The question is at which pressure the band gap of Cd3Te2Se (P3m1) reaches 0.36 eV, within 0.01 eV, and PBE+D3 calculations in CP2K 2026.2 are used to find it. The choice is restricted to 0, 1.5, 3, 4.5 and 6 GPa, since those are the only settings at which runs can be made.

The search begins at 0 GPa, which gives 0.29 eV. The first run used the setting at the very end of the range, and its result was too low, so the search continued with the settings on the only side left, beginning with 3 GPa. It gave 0.40 eV. Drawing a straight line through the two most recent points puts the target near 1.9 GPa, so the next run is at 1.5 GPa, the closest setting available, and it yields 0.35 eV. This is close enough to the target of 0.36 eV, and the search ends after three runs.